Using VASP 6.6.1 with r2SCAN, a series of runs is made to locate the pressure at which the density of LaLuAl2O6 (P4/mmm) matches 7.63 g/cm³ to within 0.02 g/cm³. The available runs are restricted to 0, 2.5, 5, 7.5 and 10 GPa.

Run one is made at 0 GPa and gives 7.47 g/cm³. The value so far is too low. Since pressure raises the density, the next setting lies on the side this indicates, and 2.5 GPa gives 7.55 g/cm³. A straight line through the last two runs reaches the target at about 5.0 GPa. The nearest available setting is 5 GPa, which gives 7.63 g/cm³. The target is reached to within tolerance, and the search ends.